## The formation energy of crystals that contain gallium and the choice of one crystal to match a target

The exercise asked which of 12 crystals that contain gallium had a formation energy of -0.57 eV/atom, within 0.04 eV/atom. The formation energy was calculated with PBE in Quantum ESPRESSO 7.5, one candidate at a time. Earlier calculations had given the mean nearest-neighbour distance for every candidate. These values are collected in the following table.

\begin{tabular}{lrr}
\hline
candidate & structure & mean nearest-neighbour distance (Å) \\
\hline
MgAlGaS4 & R3m & 2.36 \\
Y2GaBN4 & Cm & 1.75 \\
ZnGa2Pt & P-3m1 & 2.59 \\
Al2GaN3 & P3m1 & 1.91 \\
Mn2Al2GaGe & P4mm & 2.56 \\
ScZnGaO4 & R3m & 1.99 \\
GaIn2Sb3 & I-4m2 & 2.79 \\
Sc2AlGaN4 & Cm & 2.12 \\
AlGa2InSb4 & R3m & 2.71 \\
Al2GaInP4 & P-42m & 2.41 \\
Al2GaBN4 & Pm & 1.75 \\
Ga2InSb3 & P6\_3mc & 2.72 \\
\hline
\end{tabular}

The choice was guided by earlier results for crystals that contain gallium: among them, a larger mean nearest-neighbour distance mostly came with a higher formation energy. For the first candidate, GaIn2Sb3, the calculation gave -0.12 eV/atom. Being too high, the result led to the choice of Mn2Al2GaGe, a crystal with a smaller mean nearest-neighbour distance of 2.56 Å, which yielded -0.20 eV/atom. The last value exceeded the target, so MgAlGaS4, with its smaller mean nearest-neighbour distance of 2.36 Å, was calculated next, giving -0.91 eV/atom. From the last two results, a linear estimate gave a mean nearest-neighbour distance of about 2.46 Å. Of those not yet calculated, Al2GaInP4 was nearest at 2.41 Å. It gave -0.47 eV/atom. After four runs, the search was stopped. The results gathered and the guiding rule placed the mean nearest-neighbour distance of the wanted crystal between 2.36 Å and 2.41 Å, but no remaining candidate had a value there. Of the crystals computed, Al2GaInP4 came closest, with -0.47 eV/atom.